To find which of 12 crystals of three elements reaches a volume per atom of 12.760 Å³ (within 0.600 Å³), I ran optB88-vdW in CP2K on one candidate after another.

These are the candidates and their mean atomic mass, which I already had.

```
candidate,structure,mean atomic mass (u)
NaAgSe,P4/nmm,69.9
HfPdSn,half-Heusler,134.5
ZnGeO2,C2/m,42.5
NbMoSe4,Cm,84.1
InTlS2,I4/mcm,95.8
YPtSb,half-Heusler,135.2
Fe3NiP4,Pm,43.8
Mg5ZnO6,P-6m2,23.6
In4SbAs3,Cm,100.7
Re2Te3Se,P2_1/m,139.0
AuBiF4,Cmmm,80.3
WMo3Te8,P-6m2,124.4
```

Earlier results for crystals of three elements suggest that the volume per atom is mostly larger when the mean atomic mass is higher. That guided my choice. First I calculated NbMoSe4 and got 22.053 Å³. This is too high, so a crystal with a lower mean atomic mass is next: Mg5ZnO6, with 23.6 u. It gives 11.609 Å³. Linearly, the last two results point to a mean atomic mass of about 30.3 u. The nearest remaining crystal is ZnGeO2 with 42.5 u. It comes out at 12.447 Å³. This is the one, and the search ends here.